Target: a bulk modulus of 204.93 GPa, within 3.00 GPa. Candidates: 10 crystals of space group P2/m that contain tungsten. Method: EAM in LAMMPS 22 Jul 2025, one candidate at a time. Earlier calculations give the mean nearest-neighbour distance of every candidate. The values are listed below.

```
candidate   mean nearest-neighbour distance (Å)
ReW3                                       2.68
TaW2Mo                                     2.75
WMo3                                       2.73
TaW6Mo                                     2.73
AlW7                                       2.72
AlAgPt2W12                                 2.63
Ta7W                                       2.82
ZrW2Mo                                     2.75
TaW7                                       2.74
TaWMo2                                     2.73
```

The choice follows a trend seen in earlier results for crystals of space group P2/m that contain tungsten. When the mean nearest-neighbour distance is larger, the bulk modulus is mostly lower. Candidate 1 is AlAgPt2W12, with a result of 293.33 GPa. This is too high. So a crystal with a larger mean nearest-neighbour distance is next: ReW3, with 2.68 Å. It gives 442.92 GPa. Against the rule of thumb, ReW3 moved away from the target. Other factors than mean nearest-neighbour distance matter too. We go on. To bring the value down, we pick a crystal with a larger mean nearest-neighbour distance: Ta7W, at 2.82 Å. This gives 205.49 GPa. The search is complete. This is the crystal it was looking for.